Which of 15 crystals that contain yttrium has an effective hole mass of 0.49 mₑ, within 0.03 mₑ? The effective hole mass is calculated with WC in FLEUR, one candidate at a time. The crystal structures had been relaxed with PBE before these calculations.

Previous calculations supply the minimum direct gap for all candidates. They are collected in the following table.

```
candidate         structure  minimum direct gap (eV)
YSc2InN4              I-4m2                    0.734
YAl2GaN4               P3m1                    2.086
Y6ScInN8               P2/m                    0.459
YAlN2              I4_1/amd                    1.083
YAlN2                  P3m1                    2.482
Y2ScInN4             I4/mmm                    0.439
Y2ScAlN4             I4/mmm                    0.398
Y2ScInN4               R-3m                    1.462
YAlN2                  R-3m                    2.064
Y2ScGaN4               R-3m                    1.393
LiYTe2                  R3m                    2.005
YBiTeO2                I4mm                    1.294
YAlO3      cubic perovskite                    3.393
YScAlN3                P3m1                    1.471
YGaN2              I4_1/amd                    1.577
```

Among crystals that contain yttrium, a larger minimum direct gap mostly goes with a larger effective hole mass, as earlier results show. The search uses this to pick candidates.

Starting with Y6ScInN8, the effective hole mass comes out as 0.43 mₑ. This is too low, so the next candidate has a larger minimum direct gap: YAlN2 (I4_1/amd), at 1.083 eV. It gives 0.42 mₑ. The result for YAlN2 (I4_1/amd) moved away from the target, against the rule of thumb. So the minimum direct gap is not all that counts, and the search goes on. Next comes YBiTeO2, chosen for its larger minimum direct gap of 1.294 eV because the last result was too low, and it yields 0.37 mₑ. For YBiTeO2, the result lies further from the target than before. This shows that the minimum direct gap does not determine everything. Since the result is below the target, we pick a crystal with a larger minimum direct gap, namely YGaN2 (1.577 eV). It gives 0.51 mₑ. This crystal is the one sought, and the search ends.